The task is to determine the pressure that brings the mean nearest-neighbour distance of Ga2CdAs2 (Cmmm) to 2.581 Å ± 0.003 Å, by calculations with r2SCAN+D3(BJ) in the unnamed plane-wave code. Calculations are available only at 0, 2, 4 and 6 GPa.

A first calculation at 0 GPa yields 2.619 Å. It is established that pressure usually brings the atoms closer together. With the value so far too high, the search continues at 2 GPa. The result is 2.600 Å. By a linear estimate from the two most recent runs, the target lies at about 4.0 GPa. At 4 GPa, the nearest available setting, the result is 2.583 Å. This is within the tolerance, and the search ends.